We have 12 crystals of space group I4/mmm and want the one whose volume per atom is 18.550 Å³, give or take 0.300 Å³. Each candidate is calculated separately with HSE06 in the unnamed code.

Here are the candidates with their mean atomic mass, which is known beforehand.

\begin{tabular}{lr}
\hline
candidate & mean atomic mass (u) \\
\hline
Bi2SeO2 & 106 \\
La2CuO4 & 58 \\
In & 115 \\
HfNi2Si2 & 70 \\
AlCuPd2 & 76 \\
ZrNi2Si2 & 53 \\
Ga7In & 75 \\
AlCuPt2 & 120 \\
NbNi2Si2 & 53 \\
Sc2InN3 & 41 \\
Ga & 70 \\
Sc2AlN3 & 26 \\
\hline
\end{tabular}

Among crystals of space group I4/mmm, a higher mean atomic mass has mostly gone together with a larger volume per atom in earlier results, and we can use that to pick candidates.

The first candidate is ZrNi2Si2, and its volume per atom comes out at 13.498 Å³. To bring the value up, the next candidate needs a higher mean atomic mass. That is AlCuPd2, with 76 u, which gives 13.670 Å³. The result is below the target, so I moved to a crystal with a higher mean atomic mass, namely Bi2SeO2 (106 u). That gives 18.388 Å³. So this crystal is the one, found after three runs.